Which of 11 crystals that contain silver has a maximum zone-centre phonon frequency without LO shift of 906 cm⁻¹, within 10 cm⁻¹? We calculate the maximum zone-centre phonon frequency without LO shift one candidate at a time with MACE-MPA-0 in MACE 0.3.16.

From earlier calculations, the mean nearest-neighbour distance of every candidate is already known:

```
candidate      structure  mean nearest-neighbour distance (Å)
V3Zn8Ag           P4/mmm                                 2.72
InCuAgPd           F-43m                                 2.78
AgSbS2               R3m                                 2.50
Ag2GePbTe4          Ama2                                 2.74
Ag2O        antifluorite                                 2.49
NaTa2AgO6             R3                                 2.08
Zn2InAgSe4            Cm                                 2.52
InAg3O2             Pmma                                 2.13
In2Ag4SnSb          Pmm2                                 2.95
Co2Cu2Ag            C2/m                                 2.51
Cs2AgSbI6         P4/mmm                                 3.23
```

The choice is guided by earlier results for crystals that contain silver: where the mean nearest-neighbour distance is larger, the maximum zone-centre phonon frequency without LO shift is mostly lower. The first candidate is Ag2GePbTe4, with a maximum zone-centre phonon frequency without LO shift of 197 cm⁻¹. With the result too low, we turn to InAg3O2, which has a smaller mean nearest-neighbour distance (2.13 Å). Result: 456 cm⁻¹. The value lies below the target. Next is NaTa2AgO6, whose mean nearest-neighbour distance of 2.08 Å is smaller, and it gives 909 cm⁻¹. Here the search ends, since this is the crystal that was looked for.